At which strain along [0001] under uniaxial stress does MgGeN2 (R-3m) have a uniaxial stress of 5.5 GPa, within 0.6 GPa? To be answered by PBE calculations in Quantum ESPRESSO 7.5. Runs are available only at -1.6, -0.8, +0.8 and +1.6 %.

At −1.6 %: −6.3 GPa. +0.8 % was chosen next because more stretching needs more tensile stress and the value so far is too low. It gives 3.6 GPa. From a linear fit to the last two runs, target near +1.26 %. Closest setting +1.6 % gives 6.7 GPa. Result: no setting qualifies. Closest is +1.6 % with 6.7 GPa. The target of 5.5 GPa lies between the values for +0.8 % and +1.6 %, two neighbouring settings, and interpolating linearly between them places it at about +1.29 %.

Table of runs, in the sequence in which they were carried out:

```
strain (%)	uniaxial stress (GPa)
-1.6	-6.3
0.8	3.6
1.6	6.7
```